### Screening crystals of space group I-4m2 for formation energy

This section identifies which of 11 crystals of space group I-4m2 has a formation energy of -2.968 eV/atom, within 0.090 eV/atom. The formation energy is calculated for one candidate at a time with SevenNet-0 in SevenNet 0.13.0. The following table gives the known mean atomic mass of every candidate.

<table>
<tr><th>candidate</th><th>mean atomic mass (u)</th></tr>
<tr><td>SrMnAuAs2</td><td>97.87</td></tr>
<tr><td>Cd5TeSe2S2</td><td>91.17</td></tr>
<tr><td>SnSiO4</td><td>35.13</td></tr>
<tr><td>La3Si2N3O4</td><td>48.24</td></tr>
<tr><td>PbSb2Te4</td><td>137.30</td></tr>
<tr><td>ErScP2O8</td><td>33.51</td></tr>
<tr><td>Li2PdPbO4</td><td>48.94</td></tr>
<tr><td>TaAlSiGeO8</td><td>36.39</td></tr>
<tr><td>ScGeSbSe4</td><td>79.32</td></tr>
<tr><td>Ga3Sb2P</td><td>80.61</td></tr>
<tr><td>HfVCoSi2</td><td>68.91</td></tr>
</table>

Among crystals of space group I-4m2, a higher mean atomic mass has in earlier results mostly gone together with a higher formation energy, and the selection follows this relation.

Calculated first, ScGeSbSe4 has a formation energy of -0.651 eV/atom.

This is too high, so a crystal with a lower mean atomic mass is taken next: ErScP2O8, whose mean atomic mass is 33.51 u. It gives -3.006 eV/atom.

With its result inside the tolerance, this crystal is the one sought, and no further candidates are examined.